## Screening crystals of space group P6_3 that contain oxygen for a target band gap

Among 9 crystals of space group P6_3 that contain oxygen, one with a band gap of 5.787 eV (tolerance 0.080 eV) is sought. The band gap is calculated candidate by candidate using HSE06@PBE in GPAW. These calculations start from structures that had already been relaxed with PBEsol. Known values of mean atomic mass for the candidates are as follows.

| candidate | mean atomic mass (u) |
|---|---|
| SnSiO4 | 35.13 |
| YH3O3 | 19.99 |
| KAlSiO4 | 22.59 |
| KGaSnO4 | 41.65 |
| LiIO3 | 36.37 |
| LuH3O3 | 32.28 |
| AgIO3 | 56.55 |
| KGaSiO4 | 28.70 |
| KGaGeO4 | 35.06 |

The choice is guided by earlier results for crystals of space group P6_3 that contain oxygen: in these, the band gap is mostly smaller where the mean atomic mass is higher.

The first calculation, for SnSiO4, gives a band gap of 4.907 eV. Since this lies below the target, the next candidate is KAlSiO4, with a lower mean atomic mass of 22.59 u. It gives 6.329 eV. The last two results, joined by a straight line, reach the target at a mean atomic mass of approximately 27.37 u. The next candidate is therefore KGaSiO4 (28.70 u), giving 5.796 eV. That matches the target of 5.787 eV, and the search stops after three runs.